### Search over strain along [001] under uniaxial stress for a chosen uniaxial stress of FeCo2 (C2/m)

For FeCo2 (C2/m), the strain along [001] under uniaxial stress is sought at which the uniaxial stress comes to -4.4 GPa (within 0.4 GPa). Calculations with PBEsol in VASP were used for this. Only a fixed set of settings can be used for the runs, namely -1.5, -0.75, +0.75 and +1.5 %.

The first run, at -0.75 %, gives -2.2 GPa. The value so far is too high. Since more stretching needs more tensile stress, the next run uses -1.5 %, which gives -4.6 GPa. With this, the tolerance is satisfied and the search was stopped.